## ScGa2In3N6 (C2/m): setting the density through the choice of strain along [001] under uniaxial stress

To find the strain along [001] under uniaxial stress at which ScGa2In3N6 (C2/m) has a density of 7.39 g/cm³ (within 0.01 g/cm³), I ran a series of r2SCAN calculations in VASP. It should be said that the calculations are restricted to 0, +1, +2 and +3 %.

At 0 %, the calculation gives 7.42 g/cm³. At this point the result is too high. It is known that stretching a crystal usually lowers its density, so the search moves to +2 %. This gives 7.35 g/cm³. Drawing a straight line through the two most recent points puts the target near +0.9 %, so the next run is at +1 %, the closest setting available, and it yields 7.39 g/cm³. That is close enough to the target of 7.39 g/cm³, and the search concludes after three runs.

For reference, the table below lists all runs described above, in the order in which they were made.

| strain (%) | density (g/cm³) |
|---|---|
| 0 | 7.42 |
| 2 | 7.35 |
| 1 | 7.39 |